This search looks for the pressure that brings the density of HgCdTe2 (P3m1) to 7.4 g/cm³ within 0.1 g/cm³. All runs use PBEsol in VASP. Runs are possible only at the following settings: 0, 1, 2 and 4 GPa.

At 2 GPa, the first result is 7.2 g/cm³.

Our value at this stage is too low, and pressure raises the density. The next setting is therefore 4 GPa, with a result of 7.4 g/cm³.

The search is complete after two runs, since the value meets the tolerance.